**Which isotropic strain gives CoPdO2 (R-3m) the wanted volume per atom**

The goal is to find the isotropic strain at which the volume per atom of CoPdO2 (R-3m) comes to 10.0 Å³, give or take 0.1 Å³. The tool for this is PBE, run in the unnamed code. The calculations could be run only at -3.53, -3.19, -1.51, 0 and +1.13 %.

At 0 %, the first calculation yields 10.6 Å³. So far the value is too high. Physics tells us that a stretched lattice has more volume per atom. That points the search toward −1.51 %. The run there gives 10.1 Å³. This result is close enough to the target of 10.0 Å³. The search is over after two runs.